Goal: a minimum direct gap of 0.696 eV for InCuO2 (R-3m), within 0.010 eV, by varying the biaxial strain in the (11-20) plane. All runs use PBEsol in VASP 6.6.1. Runs are possible only at -1.6, -0.8, 0, +0.8 and +1.6 %.

A first run at +0.8 % yields 0.622 eV. The result lies below the target, and a single run gives no direction. The run at -0.8 % gives 0.748 eV. The last two runs give a linear estimate of about -0.14 %, so the next run is at 0 %, the nearest available setting. It gives 0.691 eV. The result lies within the tolerance of the target, and the search stops after three runs.